Searching crystals that contain indium for a target effective electron mass

Among 15 crystals that contain indium, you look for an effective electron mass of 0.39 mₑ, with a tolerance of 0.03 mₑ. The calculations run one by one in VASP with PBEsol.

Earlier calculations give the minimum direct gap for every candidate. We collect these values in the following table.

```json
[
  {"candidate": "LiInCl2", "structure": "P4/mmm", "minimum direct gap (eV)": 2.578},
  {"candidate": "Al4GaInP6", "structure": "P3m1", "minimum direct gap (eV)": 1.417},
  {"candidate": "Al2InN3", "structure": "Cc", "minimum direct gap (eV)": 2.029},
  {"candidate": "YInN2", "structure": "Cm", "minimum direct gap (eV)": 1.329},
  {"candidate": "La2ScInO6", "structure": "P4/mmm", "minimum direct gap (eV)": 2.270},
  {"candidate": "GaInCu2O4", "structure": "C2/m", "minimum direct gap (eV)": 0.685},
  {"candidate": "Ga3InAs2P2", "structure": "Pmm2", "minimum direct gap (eV)": 0.576},
  {"candidate": "AlIn3SbP3", "structure": "R3m", "minimum direct gap (eV)": 0.347},
  {"candidate": "NaInTe2", "structure": "I4/mcm", "minimum direct gap (eV)": 0.701},
  {"candidate": "YInPb2Se5", "structure": "Cmc2_1", "minimum direct gap (eV)": 1.287},
  {"candidate": "LuTa2InO8", "structure": "P2", "minimum direct gap (eV)": 3.683},
  {"candidate": "InAlN2", "structure": "Pca2_1", "minimum direct gap (eV)": 1.538},
  {"candidate": "AlInCdO4", "structure": "R3m", "minimum direct gap (eV)": 1.086},
  {"candidate": "GaInB2N4", "structure": "I-4", "minimum direct gap (eV)": 2.856},
  {"candidate": "RbKLiInCl6", "structure": "F-43m", "minimum direct gap (eV)": 2.926}
]
```

Earlier results for crystals that contain indium show that a larger minimum direct gap mostly goes with a larger effective electron mass. We use this to choose the next candidate. First you compute LuTa2InO8 and get 1.98 mₑ. The value is too high. Next is AlIn3SbP3, whose minimum direct gap of 0.347 eV is smaller, and the result is 0.07 mₑ. The last two points suggest, on a straight line, a minimum direct gap of roughly 0.906 eV. Among the remaining crystals AlInCdO4 is closest, at 1.086 eV. Its result is 0.21 mₑ. Joining the last two results by a straight line, you expect the target at a minimum direct gap of about 2.036 eV. You pick Al2InN3, at 2.029 eV, and get 0.23 mₑ. Since the value falls short of the target, LiInCl2 comes next, with a larger minimum direct gap of 2.578 eV. It gives 0.39 mₑ. That matches the target of 0.39 mₑ, and the search ends after five runs.